For TiO2 (I4_1/amd), we look for the biaxial strain in the (110) plane at which the minimum direct gap comes to 2.365 eV, allowing 0.007 eV either way. We use PBEsol in GPAW 26.7.0 for each calculation. For this question, the runs are limited to -3, -2, -1 and 0 %. Other settings cannot be computed here.

For a start, we try −1 %, which gives 2.406 eV. The result is too high, but a single run does not show which way to move. A second run at 0 % gives 2.441 eV. Following a straight line through the last two runs, the target should be at about −2.2 %. So we try −2 %, the nearest available setting, and get 2.361 eV. This falls within the tolerance, so the search is finished.